**Finding a crystal with a set density of states near the Fermi level among crystals that contain tungsten**

Which of 8 crystals that contain tungsten has a density of states near the Fermi level of 0.65 states/eV per atom, within 0.02 states/eV per atom? To answer this, the density of states near the Fermi level was calculated one candidate at a time using r2SCAN+rVV10 in VASP 6.6.1. The crystal structures used here had already been relaxed with rev-vdW-DF2 before these calculations were carried out. The mean atomic mass of every candidate is already known and is listed in the table below.

```
candidate	structure	mean atomic mass (u)
PdWSe2S2	P2/m	85.4
TaWSe4	P2/m	113.4
TiWSe2S2	P3m1	75.6
HfWSe4	P3m1	113.0
W4PI	P4mm	148.9
HfWTe4	P3m1	145.5
HfWS4	P3m1	81.8
TaWTe3S	P3m1	129.9
```

Previous results for crystals that contain tungsten reveal a tendency for a higher mean atomic mass to accompany a higher density of states near the Fermi level, and the candidates were chosen with this in mind.

I started with HfWSe4, and its density of states near the Fermi level comes out as 0.27 states/eV per atom.

Since the result is too low, I chose a crystal with a higher mean atomic mass next, namely W4PI (148.9 u), and it gives 0.65 states/eV per atom.

That is within the tolerance, which identifies this crystal as the one being searched for.